For Mg3Zn2O5 (C2/m), the aim is a density of 4.985 g/cm³, within 0.009 g/cm³, and the strain along [001] under uniaxial stress needed for it is sought through calculations with rigid-ion Morse in LAMMPS 22 Jul 2025. Runs could be performed at -3, -1.5, 0, +1.5 and +3 % and at no other settings.

To begin with, a run at 0 % gives 5.046 g/cm³. Here the value was too high, and stretching a crystal usually lowers its density. The next setting chosen on that basis was +1.5 %, giving 5.005 g/cm³.

Going further in the same direction, a run at +3 % gives 4.962 g/cm³. Between +1.5 % and +3 %, which are neighbours among the available settings, the target of 4.985 g/cm³ is crossed, yet both results miss the tolerance. Of these, +1.5 % comes closest at 5.005 g/cm³. Linear interpolation places the target near +2.2 %.